Which of these 13 crystals of 5 elements has a shear modulus of 19.8 GPa, give or take 4.0 GPa? We work through them one by one with LDA runs in VASP.

The table below gives the mean nearest-neighbour distance of each candidate, taken from earlier calculations.

```
candidate	mean nearest-neighbour distance (Å)
AlGaIn2Sb2As2 (Pmm2)	2.56
ZnCd3TeSe2S (Cm)	2.47
BaSrHfTiO6 (Pmm2)	2.10
BaSrTiSnO6 (F-43m)	2.13
ZrHfSiGeO8 (I-4m2)	1.75
BaSrTiSnO6 (Pmmm)	2.13
BaSrZrTiO6 (F-43m)	2.14
YScGaInN4 (P2/m)	2.26
Na4Ag4TeSe2S (I4mm)	2.77
AlGaIn2SbAs3 (Pmm2)	2.52
ZrTiSn2S2O4 (I4mm)	2.13
LaScAlBiO6 (R3)	2.01
BaSr2Al3Si3H3 (R3)	2.11
```

Among crystals of 5 elements, a larger mean nearest-neighbour distance mostly goes with a lower shear modulus in earlier results. We use that to guide the choice.

The first run is LaScAlBiO6, giving 85.0 GPa. The last result is above the target, so the search moves to a larger mean nearest-neighbour distance. ZnCd3TeSe2S, with 2.47 Å, gives 18.8 GPa. This one fits 19.8 GPa within the tolerance, so the search ends here after two runs.